Among 13 crystals of space group R3m, the aim was to find one with a mean nearest-neighbour distance of 2.0209 Å, within 0.0400 Å. Each candidate was calculated separately with r2SCAN+D3(BJ) in VASP.

The table below gives the mean atomic mass of every candidate, which was known before the search.

| candidate | mean atomic mass (u) |
|---|---|
| Sc4SbAs3Te4Se8 | 83 |
| AlBSb2 | 70 |
| ZnSnO3 | 46 |
| GaBPN | 31 |
| Zn5Hg2TeS6 | 75 |
| AgBiSe2 | 119 |
| GaInSe2 | 86 |
| Al3In2Sb5 | 92 |
| AlBiSb2Te6 | 125 |
| Rb3KSe2Br6Cl6 | 64 |
| ZnSnN2 | 53 |
| BiSb3Te3Se3 | 119 |
| GaS | 51 |

Since earlier results for crystals of space group R3m mostly paired a higher mean atomic mass with a larger mean nearest-neighbour distance, this was used to decide which candidate to try.

The first calculation was for Al3In2Sb5, and the result was 2.6910 Å. The value was too high. The next candidate therefore had a lower mean atomic mass: GaBPN, with 31 u, which gave 1.7684 Å. A linear estimate from the last two results placed the target at a mean atomic mass of about 48 u. The nearest candidate left was ZnSnO3 (46 u), which gave 2.0279 Å. This was the crystal that was being looked for, so the search ended.